The task in this entry is to find, among 9 crystals of space group P2_1/m, one whose minimum direct gap is 3.162 eV within 0.100 eV. Each candidate is calculated separately with PBE in Quantum ESPRESSO 7.5. I list the formation energy of each candidate as found in earlier calculations.

```
candidate  formation energy (eV/atom)
Al2AsP                          -0.28
ZrTiO4                          -3.18
LaLuSe3                         -1.89
Ga2AsP                          -0.25
ZrTiSe4                         -1.12
Hf2GeN4                         -0.98
LaYO3                           -3.43
LaLuO3                          -3.47
ZrTiS4                          -1.34
```

I choose candidates with the help of earlier results for crystals of space group P2_1/m: in these, the formation energy and the minimum direct gap mostly move in opposite directions, so a higher formation energy points to a smaller minimum direct gap.

The first candidate is LaLuSe3, and its minimum direct gap comes out as 1.448 eV. That is too low, so I turn to a crystal with a lower formation energy: ZrTiO4, whose formation energy is -3.18 eV/atom. It gives 2.824 eV. To bring the value up I take LaLuO3, whose formation energy of -3.47 eV/atom is lower. It yields 4.264 eV. From the last two results, a straight line points to a formation energy of about -3.25 eV/atom. I take LaYO3, whose formation energy of -3.43 eV/atom is the closest remaining, and get 4.150 eV. After four runs, I have not found a suitable crystal. The results and the search rule place the formation energy of the wanted crystal between -3.43 eV/atom and -3.18 eV/atom, and no candidate left untried lies in that interval. The nearest value I obtained was 2.824 eV, for ZrTiO4.